Which of 10 point defects in crystals that contain nitrogen reaches a change in volume per atom of 1.43 %, within 0.10 %? We answer by computing candidates in turn with rSCAN in VASP. Known values of the distance to the site's neighbours, from earlier calculations, are listed for each candidate in the table.

| candidate | crystal structure | defect | mean distance to neighbours (Å) |
|---|---|---|---|
| Hf4Nb2CN5 | P-3m1 | 20% O | 2.288 |
| Sc2AlN3 | P2/m | 16.7% C | 2.214 |
| Ta2W3CN4 | P-6m2 | P-doped, cell of 40 atoms | 2.328 |
| ZrN | rock salt | 12.5% V | 2.252 |
| Hf4CN3 | R-3m | 16.7% B | 2.324 |
| Y2Sc2InN5 | I4/mmm | 20% C | 2.364 |
| TiMoN2 | P-6m2 | 25% Nb | 2.197 |
| RuMo7N8 | P-3m1 | 14.3% Nb | 2.279 |
| Zr2Hf2TiN5 | R-3m | 20% B | 2.330 |
| TiTaNbN3 | P-6m2 | 16.7% Bi | 2.391 |

The choice of candidates follows a trend in earlier results for point defects in crystals that contain nitrogen. There, a larger distance to the site's neighbours mostly comes with a larger change in volume per atom.

1. We start with Sc2AlN3 with 16.7% C, which gives 2.18 %.
2. The result is too high. We therefore pick a crystal with a smaller distance to the site's neighbours: TiMoN2 with 25% Nb, at 2.197 Å. It gives 1.42 %.

It matches 1.43 % within the tolerance. The search ends after two runs.